Using VASP with PBEsol, we search for the biaxial strain in the (10-10) plane at which the mean nearest-neighbour distance of Ta2NbN3 (P-6) equals 2.0583 Å within 0.0010 Å. Calculations can only be run at the following settings: -2, -1, 0, +1 and +2 %.

The first calculation is made at 0 % and gives 2.0744 Å.

At this stage the value is too high. We know that stretching a crystal usually moves its atoms apart, so we move to -1 % and obtain 2.0664 Å.

A straight line through the last two runs reaches the target at about -2.0 %. The nearest available setting is -2 %, which gives 2.0588 Å.

That is within the tolerance, so the search finishes after three runs.

The runs discussed so far are summarised below, in the order in which they were performed.

```
strain (%)  mean nearest-neighbour distance (Å)
0                                        2.0744
-1                                       2.0664
-2                                       2.0588
```